Determination of the biaxial strain in the (0001) plane at which GeSn3C2 (P6_3mc) attains a target density of states near the Fermi level

The biaxial strain in the (0001) plane at which the density of states near the Fermi level of GeSn3C2 (P6_3mc) reaches 0.236 states/eV per atom, within 0.005 states/eV per atom, was sought by calculations at the PBEsol level with GPAW. For this search, computations are limited to the settings -2.25, -1.5, -0.75 and 0 %.

Initially, 0 % was used, and 0.225 states/eV per atom was obtained. A value below the target was obtained in the first run, which used a setting at one end of the range. The search is therefore continued on the one remaining side, with -1.5 %. The result is 0.269 states/eV per atom. With the target lying between the results for -1.5 % and 0 %, the next calculation was performed at -0.75 %, which gave 0.239 states/eV per atom. The target of 0.236 states/eV per atom is thus met within the tolerance, and the search is ended after three runs.